Which crystal has a mean nearest-neighbour distance of 2.43 Å, within 0.03 Å? There are 14 crystals of space group Cm to choose from. We calculate the mean nearest-neighbour distance for one at a time, with r2SCAN in VASP. Each candidate comes with a known mean atomic mass, shown in the table.

```
candidate       mean atomic mass (u)
MnCdS2                            58
AlInO3                            38
Sc3Al3In2N8                       35
MgTiSe3                           62
TaNb3Bi2As2                      128
In2SiGeO7                         40
Al12SbAs2P9                       36
AlGa4AsP4                         50
Al3GaIn2Sb3As3                    81
Ga3BSbAs3                         71
TaNbP2                            84
TaNb2P3                           77
Ti3WO8                            38
Ta5VN3                           111
```

What do earlier results tell us? For crystals of space group Cm, the mean nearest-neighbour distance is mostly larger when the mean atomic mass is higher. We pick candidates with this in mind.

The search begins with AlInO3, which gives 1.90 Å.

We are too low. A crystal with a higher mean atomic mass should help. TaNbP2 has 84 u and gives 2.53 Å.

Draw a straight line through the last two points. It meets the target near a mean atomic mass of 77 u. The closest remaining candidate is TaNb2P3 (77 u). The result is 2.54 Å.

The value for TaNb2P3 went away from the target. The mean atomic mass is clearly not the only factor. The search continues. We are too high. A crystal with a lower mean atomic mass should help. MgTiSe3 has 62 u and gives 2.52 Å.

This is too high. So we pick a crystal with a lower mean atomic mass: AlGa4AsP4, with 50 u. It gives 2.37 Å.

A linear estimate from the last two results gives a mean atomic mass of about 55 u. Among the crystals left, MnCdS2 is nearest, at 58 u. There we get 2.44 Å.

This crystal is the one we were looking for.